At which pressure does the lattice parameter c of Ti3SnPb2O9 (P4/mmm) come to 11.80 Å, within 0.01 Å? The question is addressed by calculations with r2SCAN, carried out in VASP. Calculations are available only at 0, 2, 4 and 6 GPa, so the question can be answered only for these settings.

For the first run, at 6 GPa, the value obtained is 11.68 Å.

It is known that pressure usually shortens the lattice parameters. With the current value too low, the search therefore continues at 4 GPa, where the result is 11.72 Å.

From a straight line through the latest two points, the target is expected at about 0.0 GPa. The next run therefore uses 0 GPa, the closest available setting, and yields 11.80 Å.

This lies within the tolerance, and the search ends.